## Determination of the strain along the line at right angles to a shortest lattice vector under uniaxial stress at which HfPtTe2S2 (single layer) reaches a target mean nearest-neighbour distance

This search determines the strain along the line at right angles to a shortest lattice vector under uniaxial stress that brings the mean nearest-neighbour distance of HfPtTe2S2 (single layer) to 2.535 Å, within 0.001 Å. Calculations use PBEsol and are performed in CP2K. Runs are available only at the following settings: 0, +1, +2 and +3 %.

The first run is made at +3 % and gives 2.542 Å. As stretching a crystal usually moves its atoms apart, a value that is too high indicates on which side to continue. The next run uses +2 % and yields 2.538 Å. A straight line through the two most recent results crosses the target at approximately +1.3 %. Calculated at +1 %: 2.535 Å. This value lies within the tolerance around the target of 2.535 Å, so the search stops here.